## Status of the search among carbon-doped crystals that contain tin for a wanted gap between filled and empty levels

My aim is a crystal among 11 carbon-doped crystals that contain tin with a gap between filled and empty levels of 0.096 eV, give or take 0.010 eV. I run PBEsol calculations in the unnamed code for one candidate after another. Before choosing, I collected the change in volume per atom of each candidate from earlier calculations, as shown in the following table.

<table>
<tr><th>candidate</th><th>crystal structure</th><th>defect</th><th>change in volume (%)</th></tr>
<tr><td>MgScGaSnN4</td><td>Pm</td><td>C-doped, +3.6% biaxial strain in the (100) plane, cell of 32 atoms</td><td>1.3</td></tr>
<tr><td>SnS2</td><td>Fd-3m</td><td>C-doped, cell of 24 atoms</td><td>−0.5</td></tr>
<tr><td>SiGe2Sn</td><td>P-4m2</td><td>C-doped, cell of 32 atoms</td><td>−3.9</td></tr>
<tr><td>Cu2ZnSnS4</td><td>I-4</td><td>C-doped, cell of 32 atoms</td><td>−2.7</td></tr>
<tr><td>Cu2ZnSnSe4</td><td>I-42m</td><td>C-doped, cell of 32 atoms</td><td>−3.5</td></tr>
<tr><td>Sn3N4</td><td>P31c</td><td>C-doped, cell of 28 atoms</td><td>0.5</td></tr>
<tr><td>Ca2SnO4</td><td>Pbam</td><td>C-doped, cell of 56 atoms</td><td>1.0</td></tr>
<tr><td>Si2Ge3Sn</td><td>I-4m2</td><td>C-doped, +1% biaxial strain in the (001) plane, cell of 30 atoms</td><td>−2.8</td></tr>
<tr><td>Si2Ge3SnN8</td><td>Pm</td><td>C-doped, cell of 28 atoms</td><td>1.3</td></tr>
<tr><td>SiGe6Sn5</td><td>P31m</td><td>C-doped, cell of 36 atoms</td><td>−3.5</td></tr>
<tr><td>Ge2SnN4</td><td>Imma</td><td>C-doped, cell of 28 atoms</td><td>0.9</td></tr>
</table>

Earlier results for carbon-doped crystals that contain tin show that those with a larger change in volume per atom mostly have a larger gap between filled and empty levels, and I used this to guide my choice.

First I calculated C-doped Cu2ZnSnSe4, and the gap between filled and empty levels is 0.000 eV. The value is below the target. I therefore chose C-doped Si2Ge3Sn, with its larger change in volume per atom of −2.8 %, and got 0.102 eV. This is the crystal I was looking for, so the search ends after two runs.